At which pressure does the maximum atomic spin moment of MnCdFePb (P4mm) reach 3.353 μB, to within 0.009 μB? Calculations with PBEsol in GPAW are used to find out. Runs are possible at 0, 1.5, 3, 4.5 and 6 GPa and at no other settings.

The search starts at 4.5 GPa. The result there is 3.262 μB. Too low, then. Since one run alone does not indicate the direction, we make a second at 1.5 GPa and obtain 3.356 μB. Since this is close enough to 3.353 μB, the search ends at this point.